Among 13 crystals of three elements, we look for a transverse speed of sound of 5.4 km/s, within 0.1 km/s, and run LDA in VASP on one candidate at a time.

Each candidate already has a calculated volume per atom, shown in the table.

```
candidate          volume per atom (Å³)
Ti2VB6 (R-3m)                     7.966
CdZnS2 (P-4m2)                   21.209
In2Ni3Au (P6/mmm)                15.844
Pb2SeS (R-3m)                    26.345
InPt2As (Pmn2_1)                 17.454
MnCrAl2 (Heusler)                12.481
NaAsF4 (R-3m)                    11.880
BeGeN2 (I-42d)                    9.127
GaIn2P3 (Imm2)                   22.968
ScAlO3 (R3c)                      9.499
AlIn3O6 (R3)                     11.267
Sc3AlC (Pm-3m)                   17.403
In3AsP2 (P6_3mc)                 25.656
```

The search draws on earlier results for crystals of three elements, in which the transverse speed of sound is mostly lower where the volume per atom is larger.

1. We begin with Sc3AlC, which gives 5.2 km/s.
2. The result falls short of the target. We therefore pick In2Ni3Au, whose volume per atom is smaller at 15.844 Å³, and obtain 2.1 km/s.
3. With In2Ni3Au, the value moves away from the target despite the rule of thumb. The volume per atom is thus not the only factor, and we go on. Since the value lies below the target, we choose a smaller volume per atom and calculate Ti2VB6 (7.966 Å³), which gives 7.4 km/s.
4. From a linear estimate, the target lies at a volume per atom of about 10.939 Å³. Among the candidates left, AlIn3O6 is closest with 11.267 Å³, giving 3.4 km/s.
5. A linear estimate from the last two results suggests a volume per atom of about 9.616 Å³. Among those left, ScAlO3 is nearest, at 9.499 Å³. Its result is 5.1 km/s.
6. A linear estimate from the last two results suggests a volume per atom of about 9.187 Å³. Among those left, BeGeN2 is closest with 9.127 Å³. Its result is 5.4 km/s.

This crystal meets 5.4 km/s, and the search concludes.